Goal for InNi2 (P6_3/mmc): find the pressure that gives a lattice parameter c of 5.116 Å, to within 0.004 Å. Runs are done in VASP 6.6.1 at the PBEsol level. We can set up runs at 0, 2, 4, 6 and 8 GPa and at no other setting.

Starting at 0 GPa, the calculation gives 5.163 Å. So far the value is too high. Known from physics: pressure usually shortens the lattice parameters. Next run uses 2 GPa and gives 5.139 Å. The last two runs, joined by a straight line, put the target near 3.9 GPa. Next is 4 GPa, the nearest available, with 5.117 Å. This meets the target of 5.116 Å. Search ends.